Dependence of the band gap of HfSiC2 (R3m) on biaxial strain in the (0001) plane

Target: a band gap of 1.249 eV ± 0.008 eV for HfSiC2 (R3m). Parameter varied: biaxial strain in the (0001) plane. Method: PBEsol, VASP 6.6.1. The available settings are limited to -2.4, -1.2, 0, +1.2 and +2.4 %, and each run uses one of these.

The first run is made at -1.2 % and gives 1.141 eV. Too low. To learn which direction raises it, the next run is at +1.2 %, which gives 1.216 eV. Drawing a straight line through the two latest results puts the target near +2.3 %, so the next run is at +2.4 %. It gives 1.248 eV. That lies within the tolerance, and no further runs are needed.